Calculations with PBE in GPAW were used to find, among 16 crystals that contain indium, one whose minimum direct gap is 1.06 eV, within 0.08 eV. One candidate was calculated at a time. The table below gives the formation energy for each candidate, as obtained in earlier calculations.

```
candidate,structure,formation energy (eV/atom)
AlGaIn2O6,R3,-1.919
In2SiGeO7,Pm,-1.800
In2Ge2O7,C2/m,-1.586
Al3InO6,Cm,-2.463
AlInCdTe4,I-4,-0.429
Ga3InN4,P3m1,-0.229
Sr2TaInO6,Fm-3m,-2.623
ScInN2,Pmmn,-0.757
In5AsP4,Imm2,-0.254
LiInS2,I-42d,-0.962
Cs2InAuBr6,Pmn2_1,-1.138
AlInS3,R3c,-0.762
In4Te2SeS,Pm,-0.378
Lu3InO6,Pm,-2.921
Al2In2BP5,Cm,-0.288
NaCaIn3P4,P-43m,-0.357
```

Among crystals that contain indium, earlier results indicate that the minimum direct gap is mostly smaller where the formation energy is higher. This served as a guide in the search.

1. A value of 2.16 eV was obtained for LiInS2, the first candidate.
2. To bring the result down, Ga3InN4 was taken next, as its formation energy of -0.229 eV/atom is higher. It gave 0.53 eV.
3. From a straight line through the last two results, a formation energy of about -0.467 eV/atom would be needed. AlInCdTe4, with -0.429 eV/atom, is the closest of those left and gave 1.27 eV.
4. A straight line through the last two results puts the target at a formation energy of about -0.372 eV/atom. Of the candidates left, In4Te2SeS comes nearest (-0.378 eV/atom), and it gave 1.11 eV.

With this value the target of 1.06 eV is reached within the tolerance, and this crystal was taken as the answer after four runs.